At what biaxial strain in the (0001) plane does the strain normal to the plane of Al2O3 (R-3c) reach −0.4 %, within 0.1 %? We answer this with calculations using PBE+D3 in CP2K. Only the following settings are available for runs: -2, -1, +1 and +2 %.

A first calculation at −1 % yields 0.4 %.

Because a crystal that is stretched in a plane usually gets thinner across it, a result that is too high points toward +1 %. Running at +1 %, we obtain −0.4 %.

That is within the tolerance, and the search is complete.